# Finding the share of P replaced by As at which Al2B3P5 (Cm) reaches a chosen lattice parameter a

Using UPET 0.3.1 and PET-MAD-S 1.6+D3(BJ), we look for the share of P replaced by As at which the calculated lattice parameter a of Al2B3P5 (Cm) equals 12.1295 Å, allowing a deviation of 0.0300 Å. Only 0, 40, 60, 80 and 100 % are available as settings for the runs, and any answer must be chosen from among them.

The first calculation, at 60 %, yields 11.9555 Å. That is below the target, but one point is not enough to know in which direction to move. A second run at 100 % gives 12.1350 Å. That is close enough to the target of 12.1295 Å, and the search stops after two runs. For an exact value of 12.1295 Å, interpolation between the runs gives a setting of about 98.8 %.